### Crystals that contain oxygen screened by mean nearest-neighbour distance

Aim: to find which of 9 crystals that contain oxygen has a mean nearest-neighbour distance of 2.15 Å, within 0.02 Å. The mean nearest-neighbour distance is calculated with r2SCAN in VASP, one candidate at a time.

Already available for all candidates is the mean atomic mass, tabulated below.

| candidate | mean atomic mass (u) |
|---|---|
| Hf2N2O (P-1) | 80.2 |
| Y4SiO8 (C2/m) | 39.4 |
| BaO (NiAs type) | 76.7 |
| SnSiO3 (cubic perovskite) | 39.0 |
| Rb4SiO4 (P-1) | 48.2 |
| TaPb2BiO6 (Pmna) | 90.0 |
| CaCd3C4O12 (P-1) | 30.9 |
| TiSi2SnO8 (C2) | 29.2 |
| MgZn3Cd2O6 (P1) | 45.1 |

Within crystals that contain oxygen, the mean atomic mass and the mean nearest-neighbour distance have so far tended to rise together, those with a higher mean atomic mass mostly having a larger mean nearest-neighbour distance. This informs the selection.

The first candidate is Hf2N2O, and its mean nearest-neighbour distance comes out at 2.05 Å. Since the value lies below the target, TaPb2BiO6 is chosen for its higher mean atomic mass of 90.0 u. Its result is 2.15 Å. This is the crystal that was sought, and the search ends.